### Volume per atom of Ta2O5 (C2/c) as a function of pressure

We look for the pressure that gives Ta2O5 (C2/c) a volume per atom of 11.4 Å³, to within 0.1 Å³. Each run is a PBEsol calculation in the unnamed code. Only a limited set of settings is available. It consists of 0, 3, 6 and 9 GPa.

First try: 0 GPa. This gives 12.0 Å³. Here the result is too high. It is known that pressure lowers the volume per atom. Following this, we try 6 GPa. It yields 11.4 Å³. That is close enough to 11.4 Å³. The search stops after two runs.